Looking through crystals that contain zirconium for a target value of band gap

Target: a band gap of 0.86 eV, within 0.08 eV, for one of 11 crystals that contain zirconium. Calculations are done one at a time with HSE06 in the unnamed code. Relaxation of the structures was done separately, with PBE+D3(BJ), before the runs listed here. For each candidate the table gives the mean atomic mass, which is known beforehand.

\begin{tabular}{lr}
\hline
candidate & mean atomic mass (u) \\
\hline
ZrVS4 (P-3m1) & 45 \\
ZrSeS (P3m1) & 67 \\
ZrHf2VTe8 (P-3m1) & 127 \\
ZrTe2 (P6\_3/mmc) & 115 \\
Zr2CS2 (I4/mmm) & 52 \\
ZrTe2 (CdI2 type) & 115 \\
Zr2SeS3 (P3m1) & 60 \\
ZrSe2 (CdI2 type) & 83 \\
Zr2TiSnN4Cl4 (Fmm2) & 46 \\
ZrTiN2Cl2 (Pmm2) & 40 \\
Zr2Te3Se (P3m1) & 107 \\
\hline
\end{tabular}

Choice of candidate uses a trend from earlier results: among crystals that contain zirconium, those with a higher mean atomic mass mostly have a smaller band gap.

For Zr2TiSnN4Cl4, taken first, the band gap is 2.36 eV. The result is above target. Next comes Zr2Te3Se, whose mean atomic mass is higher at 107 u, and it gives 0.00 eV. On a linear estimate, the required mean atomic mass is about 85 u. The nearest remaining crystal, ZrSe2 with 83 u, gives 0.60 eV. Drawing a straight line through the two latest points gives a mean atomic mass of roughly 73 u. ZrSeS (P3m1), with 67 u, is nearest and yields 1.09 eV. Closest so far: ZrSeS (P3m1), at 1.09 eV. The search rule and the results point to a mean atomic mass from 67 u to 83 u for the wanted crystal, and no untried candidate has one in that range. Search closed after four runs with no crystal found.